**A wanted lattice parameter a for InAlN2 (P-4m2), reached by changing the pressure**

At which pressure does the lattice parameter a of InAlN2 (P-4m2) come to 3.2877 Å? The tolerance is 0.0020 Å. Runs are done with PBEsol in Quantum ESPRESSO 7.5. The choice is limited to 0, 1.5, 3 and 6 GPa. Runs at other settings are not possible.

Run 1, at 6 GPa: 3.2571 Å. Pressure usually shortens the lattice parameters. The value so far is too low. So 3 GPa is tried next. It gives 3.2743 Å.

The last two points on a straight line give about 0.7 GPa for the target. The run goes to 0 GPa, the nearest option, and gives 3.2930 Å. A straight line through the last two runs reaches the target at about 0.9 GPa. The nearest available setting is 1.5 GPa. It gives 3.2835 Å. No setting reaches the target of 3.2877 Å. The neighbouring settings 0 GPa and 1.5 GPa give results on either side of it. Neither result is within the tolerance. The closer one is 1.5 GPa, with 3.2835 Å. A straight line between the two results reaches the target at about 0.8 GPa.

Below is the full list of runs, kept in the order they were made.

\begin{tabular}{lr}
\hline
pressure (GPa) & a (Å) \\
\hline
6 & 3.2571 \\
3 & 3.2743 \\
0 & 3.2930 \\
1.5 & 3.2835 \\
\hline
\end{tabular}